# Which biaxial strain in the (001) plane gives Ti4C3N (Pm-3m) the wanted in-plane stress

At which biaxial strain in the (001) plane does the in-plane stress of Ti4C3N (Pm-3m) reach -8.72 GPa, within 0.80 GPa? We answer this with GFN1-xTB calculations in tblite 0.8.0. Settings available for runs: -1.6, -0.8, +0.8 and +1.6 %. Intermediate values are not covered.

Starting at +0.8 %, the result is 3.72 GPa.

The current result is too high, and more stretching needs more tensile stress. The search therefore moves to -1.6 % and obtains -8.47 GPa.

The result lies within the tolerance, and the search ends after two runs.